The task was to find the pressure at which the change in volume per atom of TiSiO4 (P-3m1) reached -5.6 %, within 0.3 %. This was determined with rigid-ion Morse calculations in LAMMPS. Runs were possible only at 2, 4, 6 and 8 GPa.

Run one was done at 6 GPa and gave -4.9 %. Too high. A further run at 8 GPa was made to establish the direction and returned -6.4 %. Although -5.6 % fell between the results for 6 GPa and 8 GPa, neither was within the tolerance, and these two settings were adjacent. The closest run was 6 GPa, which gave -4.9 %. By linear interpolation, the target corresponded to about 6.9 GPa.